The question is which of 16 crystals of space group P-4m2 that contain sulfur has a lattice parameter a of 4.194 Å, within 0.040 Å. We calculate the lattice parameter a for one candidate at a time, with PET-OMAD-S in UPET.

Each candidate is listed below with its mean atomic mass, which is known in advance.

```
candidate	mean atomic mass (u)
Hg2SeS	128.1
CsKMgS2	52.1
Zn6Te3SeS2	76.5
MgHgS2	72.3
ZnCd2HgS4	77.4
AgGaS2	60.4
Cd4Se3S	89.8
Pb2TeS	143.5
Cd2SeS	84.0
CdZnS2	60.5
Zn2TeS	72.6
ZnCd3S4	66.4
Zn3HgS4	65.6
Zn2SeS	60.4
Li2CuS2	28.3
CdSnS2	73.8
```

For crystals of space group P-4m2 that contain sulfur, earlier results indicate that the lattice parameter a is mostly larger when the mean atomic mass is higher. The next candidate is chosen with this in mind. We begin with Li2CuS2. Result: 3.768 Å. We are below the target and go to a higher mean atomic mass: the calculation for ZnCd3S4, with a mean atomic mass of 66.4 u, yields 4.018 Å. Linear estimate from the last two points: a mean atomic mass of about 93.2 u. The closest remaining candidate is Cd4Se3S, at 89.8 u, and it yields 4.256 Å. Joining the two latest results by a straight line, we expect the target near a mean atomic mass of 83.7 u. We take Cd2SeS, whose mean atomic mass of 84.0 u is nearest, and obtain 4.209 Å. Hence this crystal is the one we set out to find, and the search ends.